The biaxial strain in the (001) plane at which MnCoNi3Pd3 (P-4m2) reaches a target mean nearest-neighbour distance

To find where the mean nearest-neighbour distance of MnCoNi3Pd3 (P-4m2) equals 2.5673 Å within 0.0010 Å, we vary the biaxial strain in the (001) plane and calculate each setting with PBE in VASP. We compute this quantity only at -3, -2, -1 and 0 %.

The first run, at 0 %, gives 2.5735 Å. With the current value too high, we turn to -1 %, because stretching a crystal usually moves its atoms apart. This run yields 2.5679 Å. This result lies within the tolerance, and the search ends.